This page tracks a search for the biaxial strain in the plane normal to [001] that brings the width of the top valence band of AgGaS2 (chalcopyrite) to 0.87 eV within 0.01 eV, with each run done in the unnamed code at the PBEsol level. The calculations can only be carried out at -4.11, -1.55, -1.06, -0.26, 0, +0.38 and +3.42 %, so the answer has to come from among these settings.

Starting from 0 %, the result is 0.91 eV. Because the result is too high and the trend is not yet known, a second calculation follows at -0.26 %, with 0.90 eV. Fitting a straight line through the two most recent results gives about -1.04 %, and the nearest setting, -1.06 %, yields 0.87 eV. With that, the result sits within the tolerance of the target, and the search closes after three runs.